**Finding the strain along [0001] under uniaxial stress that gives MgZn2O3 (P3m1) the volume per atom we want**

I searched for the strain along [0001] under uniaxial stress at which the volume per atom of MgZn2O3 (P3m1) is 11.908 Å³, give or take 0.004 Å³, using PBEsol in VASP. Keep in mind that the calculations can only be done at 0, +0.5, +1 and +1.5 %.

First I tried 0 % and got 11.853 Å³.

With the current value too low, and given that stretching a crystal usually gives it more volume, the sensible next step was +1 %. It produced 11.906 Å³.

That was close enough, so the search ended after two runs.